# Finding the biaxial strain in the (010) plane that gives Al3GaCd2S8 (C2) a chosen minimum direct gap

Which biaxial strain in the (010) plane brings the minimum direct gap of Al3GaCd2S8 (C2) to 2.688 eV, give or take 0.020 eV? Runs with r2SCAN in GPAW 26.7.0 settle it. The available runs cover 0, +1.5, +3 and +4.5 % and nothing in between.

The search opens at +1.5 %, where the result is 2.989 eV.

That is too high, and a single run does not show which way to go, so a second run follows at +4.5 %. It gives 2.701 eV.

With the target reached within the tolerance, no further runs are needed. In total the search took two runs.